**Finding the biaxial strain in the (001) plane at which Si3GeO8 (Cmmm) reaches the wanted band gap**

The question is at which biaxial strain in the (001) plane the band gap of Si3GeO8 (Cmmm) reaches 3.902 eV, within 0.010 eV. I answer it with PBE calculations in GPAW. The structures come from an earlier relaxation with PBEsol, not with the method used here. The available runs cover 0, +0.8, +1.6 and +2.4 %, with nothing in between.

I start at +1.6 % and get 3.720 eV. The value is too low. With only one run I cannot tell the direction, so I try +2.4 % next and get 3.641 eV. The linear estimate from the last two runs puts the target at about -0.24 %. At 0 %, the closest setting I can use, the value is 3.903 eV. This lies within the tolerance, so I stop the search.